**The biaxial strain in the (0001) plane at which Gd2PSe (R-3m) reaches a chosen volume per atom**

Using PBEsol in VASP, I searched for the biaxial strain in the (0001) plane at which the volume per atom of Gd2PSe (R-3m) equals 23.262 Å³, within a tolerance of 0.020 Å³. As it stands, we can compute results at 0, +0.5, +1 and +1.5 % and at no other settings.

At +0.5 %, the first calculation gave 23.380 Å³. It is known that stretching a crystal usually gives it more volume. As the value was too high, the next run used 0 %, and the result was 23.255 Å³.

As this is within the tolerance, no further runs were needed. The search took two runs in total. If one interpolates between the runs, a value of exactly 23.262 Å³ corresponds to about +0.028 %.